At what biaxial strain in the (0001) plane does the volume per atom of HfTaC2 (R-3m) come to 11.487 Å³, within a tolerance of 0.010 Å³? Calculations with PBE in CP2K are used to find out. Calculations for this entry are available only at -1.5, -1, -0.5 and 0 %.

The search begins at 0 %, where the result is 11.654 Å³.

Given that stretching a crystal usually gives it more volume, a result that is too high calls for a move toward -1 %. The run there gives 11.487 Å³. The value is close enough to the target of 11.487 Å³, which ends the search after two runs.